**Search of crystals of space group P-3m1 that contain silicon for a set value of maximum atomic spin moment**

This section records a search among 10 crystals of space group P-3m1 that contain silicon for one with a maximum atomic spin moment of 0.960 μB, with a tolerance of 0.100 μB. Candidates are calculated one after another with PBE using VASP 6.6.1. The following table lists the mean nearest-neighbour distance of the candidates, drawn from calculations carried out earlier.

```json
[
  {"candidate": "Fe2Si", "mean nearest-neighbour distance (Å)": 2.3841},
  {"candidate": "FeCoSi", "mean nearest-neighbour distance (Å)": 2.3998},
  {"candidate": "FeNi3Si2", "mean nearest-neighbour distance (Å)": 2.3408},
  {"candidate": "Fe3Co4Ni2Si3", "mean nearest-neighbour distance (Å)": 2.4146},
  {"candidate": "SrTi2Si2", "mean nearest-neighbour distance (Å)": 2.7185},
  {"candidate": "HfMnIn2Si2", "mean nearest-neighbour distance (Å)": 2.7860},
  {"candidate": "EuAl2Si2", "mean nearest-neighbour distance (Å)": 2.6271},
  {"candidate": "Cu2HgSiO4", "mean nearest-neighbour distance (Å)": 1.9216},
  {"candidate": "ZnCu2SiO4", "mean nearest-neighbour distance (Å)": 1.8730},
  {"candidate": "CdCu2SiO4", "mean nearest-neighbour distance (Å)": 1.9126}
]
```

In earlier results for crystals of space group P-3m1 that contain silicon, a larger maximum atomic spin moment was mostly found where the mean nearest-neighbour distance was larger. This relation, limited to crystals of space group P-3m1 that contain silicon, is used to select candidates.

First, Cu2HgSiO4 is calculated, giving a maximum atomic spin moment of 0.167 μB. The value is too low. A crystal with a larger mean nearest-neighbour distance is taken next, FeNi3Si2 (2.3408 Å), and gives 1.019 μB. The search therefore ends here, after two runs, with this crystal as the answer.